Among 11 crystals of space group Imm2 that contain tin, I search for a maximum zone-centre phonon frequency without LO shift of 370.9 cm⁻¹ within 30.0 cm⁻¹, using PET-OMat-S in UPET 0.3.1 for one candidate after another.

The table gives the mean nearest-neighbour distance of each candidate, taken from earlier calculations.

```
candidate,mean nearest-neighbour distance (Å)
Si7Ge3Sn4,2.4947
Sn3TeSeS,2.9315
MgSn2Pb2Se5,2.9324
GeSn2Pb7,2.9362
V4Ge5Sn,2.5333
GeSn2C7,1.7757
Hf2SiSnO8,1.9245
Si2Ge3Sn,2.4806
Cs2SnI4Br2,3.1026
SiGe2Sn3,2.5512
SnPb4Te4Se,3.1746
```

My choice was guided by earlier results for crystals of space group Imm2 that contain tin. In these, a larger mean nearest-neighbour distance mostly comes with a lower maximum zone-centre phonon frequency without LO shift.

GeSn2C7 comes first, and its maximum zone-centre phonon frequency without LO shift is 1084.2 cm⁻¹. Since the value is above the target, I choose Sn3TeSeS, whose mean nearest-neighbour distance is larger at 2.9315 Å. Its result is 163.1 cm⁻¹. From a straight line through the last two points, the target should lie at a mean nearest-neighbour distance of about 2.6708 Å. Among the remaining crystals, SiGe2Sn3 at 2.5512 Å is closest. It gives 353.1 cm⁻¹. So this crystal is the one I was looking for, found after three runs.